The aim is to find the pressure that gives CaZn2 (Imma) a volume per atom of 19.81 Å³, to within 0.06 Å³. Runs with PET-MAD-S 1.6 in UPET 0.3.1 settle the question. Runs are available only at the following settings: 0, 1, 2 and 3 GPa.

The search starts at 0 GPa, which gives 20.55 Å³.

The value so far is too high. Since pressure lowers the volume per atom, the next setting to try is 2 GPa, and it gives 19.77 Å³.

That is within the tolerance of the target, so the search ends after two runs in total.